The task is to find, among 11 crystals that contain phosphorus, one whose volume per atom is 15.9 Å³ within 0.5 Å³. Candidates are calculated one by one with PBE, using VASP. The following table gives the mean atomic mass, known already, for all candidates.

| candidate | mean atomic mass (u) |
|---|---|
| GaInSbP (P3m1) | 84.32 |
| TaP (I4_1md) | 105.96 |
| GaPO4 (I-4) | 27.45 |
| TaMnP2 (P-3m1) | 74.46 |
| InBAsP (P-4m2) | 57.88 |
| AlIn5AsPN4 (Cm) | 63.58 |
| K2Na2Pb2PN3 (Fmm2) | 61.16 |
| AlIn2As2P (Cm) | 72.91 |
| GaIn5SbAs4P (Cm) | 91.35 |
| Na2ScPCO7 (P2_1/m) | 20.49 |
| Al4B4P7N (Cm) | 23.87 |

Previous results for crystals that contain phosphorus indicate that a higher mean atomic mass mostly comes with a larger volume per atom. Candidates are chosen with this in mind.

The search starts with InBAsP. Its volume per atom is 19.4 Å³.

The result lies above the target. The next candidate therefore has a lower mean atomic mass, namely GaPO4 at 27.45 u, and gives 15.6 Å³.

This meets the target: GaPO4 gives 15.6 Å³, after two runs in total.